The aim here is to find the thickness of a film with (11-20) faces that gives MgZn3Se2S2 (P3m1) a minimum direct gap of 2.653 eV, within 0.040 eV. All runs use PBEsol+D3(BJ), in SIESTA 5.4.2. All structures had first been relaxed with PBE. Runs are available only at 4, 6, 8 and 10 Å.

Starting at 8 Å, the value is 2.529 eV. This is below the target. A second run, at 6 Å, is needed to find the direction. It gives 2.647 eV. With this, the target is reached. Two runs were needed in total.